The task: find, among 9 crystals of three elements, a crystal whose mean nearest-neighbour distance equals 1.825 Å to within 0.040 Å. PBEsol calculations in Quantum ESPRESSO handle one candidate at a time.

The mean atomic mass is known beforehand for every candidate, as the table shows.

```
candidate,mean atomic mass (u)
Nb2VNi (Ama2),73.86
ZrTi3O8 (I-42m),30.23
Hf4GaN3 (P6_3/mmc),103.21
Zr3Ta2C5 (P-6m2),69.56
Au2Ge2Te5 (P-3m1),130.80
Al3B2N5 (R3m),17.26
TiMoN2 (R3m),42.96
ZrZnN2 (P3m1),46.15
Ba2SO (P4/mmm),80.68
```

Earlier results for crystals of three elements show that those with a higher mean atomic mass mostly have a larger mean nearest-neighbour distance. We use this to guide the choice.

ZrZnN2 comes first. Its mean nearest-neighbour distance is 2.025 Å.

The result exceeds the target. Next comes TiMoN2, whose mean atomic mass is lower at 42.96 u, and it yields 1.945 Å.

We need a lower mean atomic mass and take ZrTi3O8, with 30.23 u. It returns 1.895 Å.

The value lies above the target, so the next candidate has a lower mean atomic mass: Al3B2N5 at 17.26 u, giving 1.689 Å.

After four runs, the search stops short of the target of 1.825 Å. Together, the rule and the results place the mean atomic mass between 17.26 u and 30.23 u, but no untried candidate lies in that interval. ZrTi3O8 comes closest, at 1.895 Å.